Sought: the biaxial strain in the (11-20) plane that gives Ti2SiN (R-3m) a density of 4.406 g/cm³ ± 0.006 g/cm³. Method: PBE. Program: CP2K. Calculations are available only at 0, +0.75, +1.5 and +2.25 %.

An initial calculation at 0 % gives 4.514 g/cm³. It is known that stretching a crystal usually lowers its density. As the value so far is too high, the search continued with +1.5 %. The result was 4.442 g/cm³. A straight line through the last two results puts the target near +2.25 %. At +2.25 %, the nearest setting available, the value is 4.403 g/cm³. This meets the target within the tolerance. No further runs were made.